We search 14 crystals of three elements for a bulk modulus of 128.0 GPa, within 7.0 GPa, calculating one candidate at a time with MACE-MPA-0+D3(BJ) in MACE. Values of the volume per atom for all candidates were available from earlier calculations and are collected below.

```
candidate,volume per atom (Å³)
ScGaO3 (R32),10.783
GaAgCl4 (C2/m),23.741
MgHgS2 (P3m1),24.183
Sb4Te3S3 (P2_1/m),28.779
Ga2SbP (Pmc2_1),24.218
Al2TeSe (R3m),27.223
CdHg4Te5 (Imm2),35.305
ScInN2 (R3m),15.048
MoTeSe (P6_3mc),22.373
Si2N2O (Cmc2_1),11.897
TaCuO3 (R-3c),11.184
Zr2Hf3S10 (P-3m1),21.794
Si5SnC6 (P3m1),11.214
Sn4Se5S3 (Cm),24.308
```

Since earlier results for crystals of three elements mostly pair a larger volume per atom with a lower bulk modulus, the candidates are chosen accordingly. A first calculation for Al2TeSe gives 29.6 GPa. The value is too low, so we turn to ScInN2, whose volume per atom is smaller at 15.048 Å³. Its result is 128.5 GPa. With a result inside the tolerance, this is the crystal sought, found after two runs.